Searching among crystals that contain nickel for a given mean nearest-neighbour distance

Among 9 crystals that contain nickel, which one has a mean nearest-neighbour distance equal to 2.462 Å, to within 0.010 Å? We answer this by calculating the mean nearest-neighbour distance of candidates in turn, using PBE in SIESTA 5.4.2. For every candidate the mean atomic mass is known beforehand, as listed here.

\begin{tabular}{lr}
\hline
candidate & mean atomic mass (u) \\
\hline
InNiAu2Sn2 (Immm) & 134.15 \\
NbNiSi (half-Heusler) & 59.89 \\
CoNiSi4 (P4/mmm) & 38.33 \\
CoNi2Rh (C2/m) & 69.81 \\
Ni3PdSi4 (R3) & 49.35 \\
Co2NiPdPt2 (C2/m) & 112.19 \\
Ni3Sn2Sb2 (C2/m) & 93.86 \\
FeNiPdPt (P2/m) & 104.01 \\
Li2Cd4NiPt (R-3m) & 89.66 \\
\hline
\end{tabular}

Previous results for crystals that contain nickel suggest that a higher mean atomic mass generally accompanies a larger mean nearest-neighbour distance. The choice of candidate is guided by this.

Starting with Ni3PdSi4, the calculation gives 2.411 Å.

To bring the value up, we move to NbNiSi, whose mean atomic mass of 59.89 u is higher. Its result is 2.461 Å.

This is the crystal we were looking for, so the search ends here.